The question here is the thickness of a film with (0001) faces at which SiO2 (P3_221) attains a mean nearest-neighbour distance of 1.586 Å, within 0.001 Å, and it is answered by calculations with PBEsol in the unnamed code. Runs could be performed at 7.3, 9.1, 10.9 and 12.7 Å and at no other settings.

At 9.1 Å, the first run yields 1.592 Å.
With the result too high and no direction yet known, a second run is made at 10.9 Å, giving 1.597 Å.
The direction was wrong. On the other side, at 7.3 Å, the value is 1.586 Å.
That result is within the tolerance, and no further runs were needed.